**Finding the biaxial strain in the (0001) plane that gives Mo2TeSe3 (P3m1) a set density**

For Mo2TeSe3 (P3m1), we search for the biaxial strain in the (0001) plane that brings the density to 7.558 g/cm³. A result within 0.020 g/cm³ counts as a match. The method is PET-OMat-S+D3(BJ), and the program is UPET 0.3.1. The runs are limited to -1.5, -0.75, 0, +0.75 and +1.5 %.

We begin with a run at 0 %. It gives 7.404 g/cm³. It is known that stretching a crystal usually lowers its density. The current value is too low, so the next setting was −1.5 %. This run gave 7.569 g/cm³. That is close enough to the target of 7.558 g/cm³. The search stops here.